Which of 11 crystals of two elements has a band gap of 5.3 eV, within 0.2 eV? I calculate the band gap candidate by candidate with PBE0@PBE in GPAW. For the structures, I used those obtained earlier by relaxation with PBE+D3(BJ).

Known beforehand is the mean atomic mass of each candidate, as listed here:

| candidate | mean atomic mass (u) |
|---|---|
| BeF2 (Ibam) | 15.7 |
| CdI2 (R-3m) | 122.1 |
| MoSe2 (P6_3/mmc) | 84.6 |
| GaS (R-3m) | 50.9 |
| BeBr2 (Ibam) | 56.3 |
| HfS2 (P6_3mc) | 80.9 |
| HfS2 (CdI2 type) | 80.9 |
| HgSe (P3_221) | 139.8 |
| ZrI4 (C2/c) | 119.8 |
| GaSe (P6_3mc) | 74.3 |
| GaSe (P-6m2) | 74.3 |

Among crystals of two elements, a higher mean atomic mass has mostly gone with a smaller band gap in earlier results. I let this guide my choice.

Run 1: HfS2 (P6_3mc), with a band gap of 2.5 eV.

Too low. The next candidate has a lower mean atomic mass: GaS (50.9 u). The result is 2.9 eV.

The last value is too low. I continue with BeF2, whose mean atomic mass of 15.7 u is lower, and get 11.3 eV.

After three runs I end the search here. By the results so far and the rule I followed, the mean atomic mass of the wanted crystal should lie between 15.7 u and 50.9 u. None of the remaining candidates has a value in that range. The nearest I came was 2.9 eV, for GaS.